**Rb5Ca2As3 (I4/mmm): finding the right share of Rb replaced by Cs for a target maximum zone-centre vibration frequency**

Take Rb5Ca2As3 (I4/mmm). Which share of Rb replaced by Cs gives it a maximum zone-centre vibration frequency of 177.7 cm⁻¹, to within 0.9 cm⁻¹? We'll find out by running PBE in the unnamed plane-wave code. We can't pick any setting we like. We can run at 0, 20, 60, 80 and 100 %, and only there.

First run: 100 %. Result: 172.0 cm⁻¹. Too low at the extreme setting. So we can drop that end and look only the other way. 60 % is next. The result is 176.2 cm⁻¹. Still short of the target. We go further, to 20 %. There it's 180.5 cm⁻¹. Look at 20 % and 60 %. They are next to each other, and 177.7 cm⁻¹ lies between their results. But neither is within the tolerance. 60 % is closer, with 176.2 cm⁻¹. If we join the two results with a straight line, we reach 177.7 cm⁻¹ at roughly 46 %.